At which pressure does the minimum direct gap of Ga4As3P (P3m1) reach 0.75 eV, within 0.02 eV? Runs with PBE in ABINIT answer this. Only the settings 0, 1.5, 3, 4.5 and 6 GPa are available for calculation, and no values in between can be run.

The search begins at 0 GPa, with a result of 0.42 eV. The opening run, at the extreme setting, gave a value below the target. That leaves settings on a single side, and 3 GPa came next, with a result of 0.69 eV. Right direction, too small a step. The next run, at 4.5 GPa, gives 0.76 eV. Since the result is within the tolerance, the search ends.